# Finding one of the crystals that contain potassium with the wanted band gap

Which of 9 crystals that contain potassium has a band gap of 1.236 eV, within 0.300 eV? To answer this, we calculated the band gap of the candidates one at a time, with HSE06+D3(BJ) in VASP. The structures used here were relaxed beforehand with PBEsol.

Below, each candidate appears with its mean atomic mass, which was available from the outset.

```
candidate           mean atomic mass (u)
CsKBr2 (P-3m1)                        83
K10Au2AsP3 (P3m1)                     60
KZnBi (P4/nmm)                       104
KCdSb (P4/nmm)                        91
KBe2BO3F2 (R-3c)                      17
K2GeSnCl6 (P4/mmm)                    48
K2LaCuCl6 (Fm-3m)                     49
K5AuAsP (P6_3mc)                      62
KHF2 (I4/mcm)                         20
```

Within crystals that contain potassium, earlier results show the mean atomic mass and the band gap moving in opposite directions for the most part, with a higher mean atomic mass mostly meaning a smaller band gap, and this informed the order of the search.

1. The search opened with K2LaCuCl6, which gave 3.844 eV.
2. The result was too high. We therefore chose a candidate with a higher mean atomic mass, K5AuAsP with 62 u, and obtained 1.155 eV.

That matches the target of 1.236 eV, and the search was complete.